For ZrHfS4 (P2/m), the minimum direct gap depends on biaxial strain in the (100) plane. The aim is a value of 2.566 eV, within 0.008 eV. The calculations are done with PBE0@PBE in GPAW. Before these calculations, the structures were relaxed. The method for that step was PBE+D3(BJ). The settings at which a calculation may be performed are restricted to -2, -1, 0, +1 and +2 %.

The first result is 2.507 eV. It comes from the run at 0 %. The value is too low. With one run, the direction is open. A second run at +1 % yields 2.539 eV.

A straight line through the last two runs reaches the target at about +1.8 %. The nearest available setting is +2 %. It gives 2.569 eV. The value is close enough to the target. No further runs are needed.